Picking one of the films that contain bromine by its band gap

Among 11 films that contain bromine, which one has a band gap close to 2.64 eV? We accept anything within 0.09 eV. Each run is a PBE calculation in Quantum ESPRESSO 7.5. From earlier calculations, we already know the mean nearest-neighbour distance of each candidate. Here they are.

```
candidate        crystal structure    film  mean nearest-neighbour distance (Å)
TlBr(001)                rock salt  10.2 Å                               3.3060
CuTe2Br(010)                P2_1/c  12.0 Å                               2.5085
ZrBrCl(100)                 P4/nmm   7.0 Å                               2.6057
ScV2BrN2(11-20)              P-6m2   4.7 Å                               2.0526
WSBr(001)                    F-43m   5.0 Å                               2.4903
Ag2IBr(100)                 P4/nmm   6.4 Å                               2.6257
K2PtBr6(111)                 Fm-3m  12.2 Å                               2.7351
Hg2PBr(11-20)                  R3m   6.5 Å                               2.4711
KScBr4(010)                   Cmmm  15.9 Å                               2.7532
Sr2CuBr2O2(100)             I4/mmm  10.0 Å                               2.3945
ZnCdBrN(11-20)                 R3m   6.9 Å                               2.1387
```

Earlier results for films that contain bromine show a trend. Those with a larger mean nearest-neighbour distance mostly have a larger band gap. We use this to guide the choice.

The first candidate is WSBr(001). Its band gap comes out at 0.25 eV. We fell short. So we pick KScBr4(010), which has a larger mean nearest-neighbour distance of 2.7532 Å. The result is 2.26 eV. The result is too low, so the next mean nearest-neighbour distance should be larger. TlBr(001) has 3.3060 Å. It gives 2.61 eV. This meets 2.64 eV within the tolerance. So the search has found its crystal.